### An extinction coefficient at 193 nm target and a screen of crystals that contain aluminium

Which of these 14 crystals that contain aluminium has an extinction coefficient at 193 nm of 2.11, give or take 0.06? One candidate at a time, r2SCAN calculations in VASP answer that. The table below lists the band gap of each candidate, as known from earlier calculations.

| candidate | band gap (eV) |
|---|---|
| AlCuS2 (P6_3/mmc) | 1.8 |
| AlGa2Ag3S6 (P31c) | 1.5 |
| Mn4Al5Ni (P4/mmm) | 0.0 |
| Ti3NbAl12 (Im-3m) | 0.0 |
| AlGa7C6 (Pm) | 0.7 |
| TaNbAl2O8 (P2) | 3.8 |
| La2AlGaO6 (R-3) | 4.8 |
| AlGaTeS2 (Imm2) | 2.4 |
| Lu5YAl2N2 (I4/mmm) | 0.0 |
| Lu3AlN (Pm-3m) | 0.0 |
| Na3Al2AgB2S8 (C2) | 3.1 |
| AlCuS2 (I-42d) | 2.3 |
| AlAgSe2 (I-42d) | 1.8 |
| AlAgSe2 (Amm2) | 0.0 |

The choice is guided by a trend seen in earlier results for crystals that contain aluminium: a larger band gap mostly goes with a lower extinction coefficient at 193 nm. I began with AlGaTeS2 and got an extinction coefficient at 193 nm of 2.00. That is too low, so a crystal with a smaller band gap comes next: AlCuS2 (P6_3/mmc), whose band gap is 1.8 eV. It gives 1.41. Here AlCuS2 (P6_3/mmc) breaks the rule of thumb, moving away from the target, so more than band gap matters. With the last result too low, Mn4Al5Ni follows (band gap 0.0 eV, which is smaller), and it gives 2.44. A straight line through the last two results puts the target at a band gap of about 0.6 eV. Of those left, AlGa7C6 comes nearest (0.7 eV), and it gives 2.14. Close enough: this is the crystal that was wanted.